### TiN (rock salt): finding the strain along [110] under uniaxial stress that gives the wanted maximum zone-centre phonon frequency without LO shift

Goal for TiN (rock salt): find the strain along [110] under uniaxial stress that gives a maximum zone-centre phonon frequency without LO shift of 559.4 cm⁻¹, to within 3.0 cm⁻¹. Runs are done in the unnamed plane-wave code at the r2SCAN level. Runs can be done only at -3.6, -2.4, -1.2 and 0 %.

The first setting tried is 0 %, which gives 522.6 cm⁻¹. Too low on the first run, which already used an extreme setting. The remaining choices all lie on one side. Trying -1.2 %: 538.1 cm⁻¹. Straight-line estimate: -2.8 %. The run at -2.4 %, nearest to it, yields 552.4 cm⁻¹. Right direction, too short a step. The next run at -3.6 % gives 565.3 cm⁻¹. Neither -3.6 % nor -2.4 % comes within the tolerance, though 559.4 cm⁻¹ lies between their results and no setting lies between them. Nearest: -3.6 %, with 565.3 cm⁻¹. Drawing a straight line between the results gives about -3.1 %.